## Strain along [001] under uniaxial stress and the volume per atom of NbAlO4 (Cmmm)

PBE calculations in GPAW locate the strain along [001] under uniaxial stress that gives NbAlO4 (Cmmm) a volume per atom of 10.651 Å³, within 0.005 Å³. The available runs cover 0, +1, +2 and +3 % and no settings in between.

Starting at 0 %, the result is 10.581 Å³. The current result is too low, and stretching a crystal usually gives it more volume. The search therefore tries +2 % next and obtains 10.650 Å³. The run at +2 % returns 10.650 Å³, which meets the target of 10.651 Å³. We stop after two runs.